For ZrHf2Al (Pmm2), the share of Al replaced by Ga that gives a volume per atom of 20.587 Å³ within 0.020 Å³ is determined with r2SCAN, using VASP. Runs are possible only at the following settings: 0, 25, 50, 75 and 100 %.

A first run is made at 100 % and gives 20.538 Å³. 50 % was chosen next and gave 20.699 Å³. It was selected because the first run, made at an extreme setting, gave a value that was too low, which leaves only the settings on one side. A linear estimate from the last two runs places the target at about 85 %. The run is made at 75 %, the nearest available setting, and gives 20.619 Å³. The search ends without a setting being found. The results for 75 % and 100 %, which are neighbours among the available settings, enclose 20.587 Å³, yet both lie outside the tolerance. 75 % comes closest, at 20.619 Å³. By linear interpolation, 20.587 Å³ would be reached at about 85 %.